**Adjustment of biaxial strain in its plane to reach the required ionisation energy of WMo2S6 (single layer)**

The objective was an ionisation energy of 5.81 eV (tolerance 0.01 eV) for WMo2S6 (single layer), adjusted through the biaxial strain in its plane. Runs were done in GPAW with PBE. The calculations could be set up at 0, +1.2, +2.4 and +3.6 % and at no other settings.

Run one was done at +2.4 % and gave 5.74 eV. The result fell short of the target, and a single run did not show which way to go. A second run at +3.6 % gave 5.67 eV. By linear estimate from the two latest runs, the target lay near +1.2 %. The next run used +1.2 % and gave 5.81 eV. That value lay within the tolerance, and the search was closed.